At what biaxial strain in the (0001) plane does the density of SnSiO4 (P6_3) reach 3.047 g/cm³, within 0.007 g/cm³? We answer this with PBE calculations in GPAW 26.7.0. Only a fixed set of settings can be run: -3, -2, -1 and 0 %.

The first try is at 0 %, and it gives 2.948 g/cm³. The last value was too low. Since stretching a crystal usually lowers its density, the right move is toward -1 %. The result there is 2.997 g/cm³. Using a straight line through the last two runs, we expect the target near -2.0 %. The closest setting is -2 %, and it gives 3.046 g/cm³. At -2 %, the value is 3.046 g/cm³. That meets the target of 3.047 g/cm³. It took three runs.